The question is at which pressure the density of ZrNb5N6 (R32) reaches 8.054 g/cm³, within 0.008 g/cm³. I answered it with PET-OMat-S calculations in UPET. The setup allows runs at 0, 1.5, 3 and 6 GPa and at no other settings.

Starting at 1.5 GPa gives 8.012 g/cm³.

The value so far is too low. Since pressure raises the density, the next run was 6 GPa, which gave 8.124 g/cm³.

The last two runs give a linear estimate of about 3.2 GPa. The next run is at 3 GPa, the nearest setting, and gives 8.050 g/cm³.

The result is within the tolerance. The search is finished after three runs.

For reference, the full list of runs, oldest first:

```
pressure (GPa)	density (g/cm³)
1.5	8.012
6	8.124
3	8.050
```